**Transverse strain of Sc2AlInN4 (Cmmm) as a function of strain along [100] under uniaxial stress**

The transverse strain of Sc2AlInN4 (Cmmm) depends on the strain along [100] under uniaxial stress. The setting at which it reaches 0.5 %, within 0.1 %, is located here by calculations with MACE-MPA-0 in MACE. Only the settings -2, -1, +1 and +2 % are accessible to calculation.

A first calculation at +1 % yields −0.2 %.

The next run uses −2 % and gives 0.5 %. This setting was chosen because the value so far was too low, and a crystal that is stretched in one direction usually shrinks across it. This value lies within the tolerance, so no further runs are needed.